This section follows a search for the biaxial strain in the (001) plane at which the volume per atom of LaN (rock salt) equals 18.277 Å³ within 0.040 Å³, using PBEsol in VASP 6.6.1. We cannot choose the setting freely, because runs are possible only at 0, +1, +2 and +3 %.

At 0 %, the starting point, the result is 18.064 Å³.

As stretching a crystal usually gives it more volume, and the present value is too low, the search moves towards +2 %. With this setting we obtain 18.527 Å³.

Drawing a straight line through the last two results, we expect the target near +0.9 %. We run the closest available setting, +1 %, and obtain 18.291 Å³.

With this value inside the tolerance, the search is complete after three runs.